Pressure needed for a chosen band gap in Bi2S2O (P4/nmm)

At which pressure does the band gap of Bi2S2O (P4/nmm) reach 1.05 eV, within 0.01 eV? We answer this with r2SCAN+D3(BJ) calculations in VASP 6.6.1. We can only run the calculations at 0, 2, 4 and 8 GPa.

Starting at 0 GPa yields 1.10 eV.

The first run used an end setting and gave a value that was too high. Only settings on one side remain. The next is 2 GPa, which gives 1.05 eV.

The result meets the tolerance. We stop here.